The question was at which pressure the lattice parameter c of Ta3Cr3W2N4 (P4mm) would be 14.9376 Å, with a tolerance of 0.0060 Å. It was answered by runs with PBE in VASP. At no setting other than 0, 2, 4 and 6 GPa was a run possible.

The run at 2 GPa came first and gave 14.9739 Å.

The result up to this point was too high. Because pressure usually shortens the lattice parameters, the setting was changed to 6 GPa. This gave 14.8973 Å.

From the last two runs, a linear estimate placed the target at roughly 3.9 GPa. The nearest setting available was 4 GPa, which gave 14.9349 Å.

This lay within the tolerance, and no further settings were tried.

Each of the runs described above appears in the table below, in the order in which it was made.

```
pressure (GPa)    c (Å)
2               14.9739
6               14.8973
4               14.9349
```